From 10 crystals of four elements, a crystal with a minimum direct gap of 1.1 eV, within 0.1 eV, is to be found. Candidates are calculated singly with PBE+D3 in PySCF 2.15.1. Prior to these calculations, the structures had been relaxed with PBE.

The candidates are listed with their known mean atomic mass.

```
candidate,structure,mean atomic mass (u)
Cs2InAuCl6,Pmn2_1,79
AlInAsP,Pmm2,62
LaCuSeO,P4/nmm,74
Cs3KAg2Sb2,Pm,112
AlGa2InO6,R3,38
Cs2SnPbBr6,P4/mmm,107
LaCuTeO,P4/nmm,87
LaCuSO,P4/nmm,63
Cd4Te2SeS,Pm,102
K2Si2Pb2O7,P-3,51
```

Among crystals of four elements, a higher mean atomic mass has mostly been found together with a smaller minimum direct gap in earlier calculations, and the search is guided accordingly. First, LaCuTeO is calculated. Its minimum direct gap is 1.5 eV. Since the value is too high, Cs2SnPbBr6 is calculated next for its higher mean atomic mass of 107 u. The result is 1.2 eV. With two runs made in total, this crystal is identified as the one sought.